The aim was a mean nearest-neighbour distance of 2.640 Å for PtRu3 (Pmm2), within 0.001 Å, by varying the strain along [010] under uniaxial stress. Calculations used PBEsol in VASP 6.6.1. Only -0.8, 0, +0.8 and +1.6 % are available as settings for the runs.

Starting at 0 %, we obtain 2.652 Å.
It is known that stretching a crystal usually moves its atoms apart. The result so far was too high, so the next setting was -0.8 %. This gave 2.640 Å.
The search stops here, since the result matches 2.640 Å within the tolerance.